Sought: a crystal, out of 8 crystals of three elements, whose density is within 0.2 g/cm³ of 8.8 g/cm³. Method: PET-OMat-S. Program: UPET. One candidate per run.

The mean atomic mass of each candidate is already known:

```
candidate  structure  mean atomic mass (u)
Mn3WO6           R-3                 44.46
VSiC2          P-4m2                 25.76
GdIn5Rh       P4/mmm                119.18
Ba2Ni5Ge4       C2/m                 78.06
NbCrC           P2/m                 52.30
CoNiPd          I4mm                 74.68
MnGaRu2      Heusler                 81.70
LiZn3Ag4       Im-3m                 79.32
```

The selection uses a trend seen in earlier results for crystals of three elements: a higher mean atomic mass mostly comes with a higher density.

First, VSiC2 is calculated, giving 3.8 g/cm³. The result is too low. MnGaRu2, with a higher mean atomic mass of 81.70 u, follows and gives 10.1 g/cm³. A straight line through the last two results puts the target at a mean atomic mass of about 70.16 u. Of the remaining candidates, CoNiPd comes nearest (74.68 u). It gives 10.0 g/cm³. The value is above the target. The next candidate, NbCrC, has a lower mean atomic mass (52.30 u) and gives 7.2 g/cm³. The closest result was that of CoNiPd, 10.0 g/cm³. By the computed values and the search rule, the wanted mean atomic mass lies between 52.30 u and 74.68 u. The list of untried candidates contains none in this range, and the search ends here without a match.